The aim is to find which of 11 crystals that contain arsenic has an estimated Vickers hardness of 4.5 GPa, within 0.1 GPa, calculating one candidate at a time with PBE in VASP 6.6.1.

Each candidate's bulk modulus, taken from earlier calculations, appears in the following table.

```
candidate     structure  bulk modulus (GPa)
Al6As3P2N          P31m               83.58
Al4AsP3             R3m               78.64
Al2AsP            P2_13               71.65
Al3SbAs2           Imm2               60.27
Al2SbAs            Pmm2               56.76
Ga2AsN            P-4m2               93.13
AlIn4As5             Cm               53.09
AlIn2AsP2          P3m1               61.75
Al2In2Sb2AsP         Pm               50.12
Ga4SbAs2P            Cm               58.51
Al2SbAs             R3m               56.17
```

Among crystals that contain arsenic, a higher bulk modulus has mostly gone with a higher estimated Vickers hardness in earlier results, and the choice here follows this. For the first candidate, Ga4SbAs2P, the estimated Vickers hardness comes out at 5.8 GPa. Too high. Next is Al2In2Sb2AsP, whose bulk modulus of 50.12 GPa is lower, with a result of 4.0 GPa. Next, AlIn4As5 is chosen, since its bulk modulus of 53.09 GPa lies nearest to the 52.45 GPa given by a straight line through the last two results. It gives 4.2 GPa. From the last two results, a straight line points to a bulk modulus of about 57.55 GPa. Closest to that is Al2SbAs (Pmm2), with 56.76 GPa, which gives 5.1 GPa. Joining the last two results by a straight line gives a bulk modulus of about 54.31 GPa. Al2SbAs (R3m), with 56.17 GPa, is nearest among those left and yields 5.0 GPa. With five runs completed, the search comes to an end without finding the wanted crystal. Both the results and the rule behind the search point to a bulk modulus between 53.09 GPa and 56.17 GPa. Among the candidates not yet computed, none has a value in that interval. The best result remains AlIn4As5's, with 4.2 GPa.